# Locating a desired band gap among crystals that contain indium

Here the aim was a band gap of 0.8 eV, within 0.1 eV, among 11 crystals that contain indium. Each candidate was calculated in turn at the vdW-DF-cx level in SIESTA 5.4.2. Values of the volume per atom from earlier calculations are available for all candidates and are collected in the table below.

| candidate | volume per atom (Å³) |
|---|---|
| AlIn2N3 (I-4m2) | 13.945 |
| AlInO3 (R32) | 10.833 |
| Na5InS4 (P2_1/m) | 23.596 |
| GaInTe2 (R-3m) | 28.126 |
| MgIn2GeN4 (I-4) | 13.976 |
| GaInAs2 (R-3m) | 21.422 |
| In2Tl (P6/mmm) | 27.654 |
| GaInO3 (C2/m) | 11.846 |
| MgIn2Se4 (R-3m) | 27.725 |
| InPt5Pb (P4/mmm) | 18.198 |
| InBiSeO2 (I4mm) | 17.767 |

Guided by earlier results for crystals that contain indium, candidates were chosen on the basis that a larger volume per atom mostly goes with a smaller band gap among them.

With GaInTe2 as the first candidate, the band gap is 0.0 eV. Being too low, the value calls for a smaller volume per atom. For GaInAs2, with 21.422 Å³, the result is 0.0 eV. The result falls short of the target. Moving to a smaller volume per atom, we calculated MgIn2GeN4 (13.976 Å³) and obtained 0.8 eV. Accordingly, this is the crystal being sought, found after three runs.